### Which of the films that contain germanium has the wanted ionisation energy

From 12 films that contain germanium, find one with an ionisation energy of 5.19 eV, to within 0.10 eV. Candidates are calculated singly with LDA in PySCF. All structures come from an earlier relaxation with PBEsol, a different method. For each candidate, earlier calculations provide the band gap:

| candidate | crystal structure | film | band gap (eV) |
|---|---|---|---|
| GeSnO4(010) | Cmmm | 6.6 Å | 1.171 |
| Ge2SnPb(100) | Pmn2_1 | 4.4 Å | 0.341 |
| GePbSeS(100) | Pmn2_1 | 6.1 Å | 0.428 |
| Si2GeSn(11-20) | R3m | 4.1 Å, H-capped | 2.055 |
| Ge2SnTe2Se(010) | Cm | 8.3 Å | 0.338 |
| Ge3Se2O4(101) | – | 7 Å, Se at the surface | 0.602 |
| Ge2SeS(010) | Cm | 5.8 Å | 0.571 |
| GeSn4Te2S3(010) | R3m | 4.2 Å | 1.041 |
| GeO2(101) | – | 7 Å, O at the surface | 2.113 |
| Si2GeN4(010) | P2_1/m | 4.4 Å | 0.629 |
| Ge2SnS3(11-20) | P3m1 | 7.7 Å | 0.834 |
| Ge2Sb2Te5(010) | Cm | 6.0 Å | 0.478 |

To choose the next candidate, use the trend seen earlier for films that contain germanium: those with a larger band gap mostly have a higher ionisation energy.

The search begins with Ge2Sb2Te5(010), which gives 4.60 eV. Below the target: a larger band gap is needed, and Ge2SnS3(11-20), at 0.834 eV, gives 5.09 eV. That matches the target of 5.19 eV, and the search stops after two runs.